# Screening crystals of the NiAs type for a given Fermi velocity

The Fermi velocity of 10 crystals of the NiAs type is calculated one candidate after another with revPBE in FLEUR, until one is within 0.300 ×10⁵ m/s of 10.281 ×10⁵ m/s. The crystal structures had been relaxed with PBE before these calculations. The following table gives the known mean atomic mass of every candidate.

| candidate | mean atomic mass (u) |
|---|---|
| CaSi | 34.08 |
| TaP | 105.96 |
| MnSb | 88.35 |
| GeSn | 95.67 |
| NbN | 53.46 |
| TaC | 96.48 |
| SiGe | 50.36 |
| LiAg | 57.41 |
| InP | 72.90 |
| TaN | 97.48 |

Earlier results for crystals of the NiAs type show that those with a higher mean atomic mass mostly have a lower Fermi velocity. This was used to guide the choice. The first calculation is for TaN and gives 4.788 ×10⁵ m/s. The value is below the target, and SiGe, with a lower mean atomic mass of 50.36 u, is tried next. It gives 11.155 ×10⁵ m/s. A straight line through the last two results puts the target at a mean atomic mass of about 56.83 u. Of the crystals left, LiAg comes nearest, at 57.41 u, and gives 10.339 ×10⁵ m/s. With this result the search is complete: this crystal is the one required.